**Adjusting pressure to reach a set lattice parameter a for MgF2 (fluorite)**

Objective: a lattice parameter a of 4.87 Å ± 0.01 Å for MgF2 (fluorite), reached by adjusting the pressure. Method: PBEsol, run in VASP 6.6.1. Calculations are restricted to the settings 0, 4, 8 and 16 GPa.

At 0 GPa, the first calculation yields 4.92 Å.

The result so far is too high, and pressure usually shortens the lattice parameters. On that basis the search continues with 4 GPa, which returns 4.87 Å. This agrees with the target within tolerance, which ends the search.